I looked for the biaxial strain in the (001) plane at which the volume per atom of TaVP2 (C2) reaches 14.466 Å³, within 0.020 Å³, by calculating it with r2SCAN in GPAW. Only -1, -0.5, 0, +0.5 and +1 % can be used as settings.

The first run, at 0 %, gives 14.680 Å³. At this point the result was too high. It is known that stretching a crystal usually gives it more volume, so the next run used -0.5 % and gave 14.566 Å³. A straight line through the last two runs reaches the target at about -0.94 %. The nearest available setting is -1 %, which gives 14.452 Å³. This is within the tolerance of the target, so I stopped the search here.

For reference, all of these runs are collected in the following table in the order I made them.

```
strain (%)  volume per atom (Å³)
0                         14.680
-0.5                      14.566
-1                        14.452
```